You wanted to know which of the 13 crystals that contain silver has a bulk modulus of 25 GPa, within 2 GPa. Since the bulk modulus has to be calculated for one candidate at a time, I ran them one after another with PET-MAD-S 1.6 in UPET. From earlier calculations, the volume per atom of each candidate is already known, as the table below shows.

```
candidate    structure  volume per atom (Å³)
Cu5Ag3          I4/mmm                 13.74
BeAg2PbS4        I-42m                 21.97
MgCuAg            Imma                 16.55
In2Ag3Au3         Pmm2                 18.92
Cu2Ag3PdSn2         Pm                 16.82
Sc2CuAg           P4mm                 18.95
Li5AgCl6         P-3m1                 17.62
NaCuAg2I4        P-42m                 34.81
LuZnAgP2          P3m1                 18.64
LiAgF2              Cm                 11.60
GaAg6Sn           Pmm2                 17.93
Ag3SbTe4          C2/m                 27.18
Mg2AgAu        Heusler                 17.59
```

Among crystals that contain silver, a larger volume per atom has mostly gone with a lower bulk modulus in earlier results, which helped decide which candidate to try. My first choice was Sc2CuAg, and its bulk modulus turned out to be 74 GPa. That is too high, so next I took a crystal with a larger volume per atom: NaCuAg2I4, whose volume per atom is 34.81 Å³. It gave 25 GPa. This is therefore the crystal the search was meant to find, reached after two runs.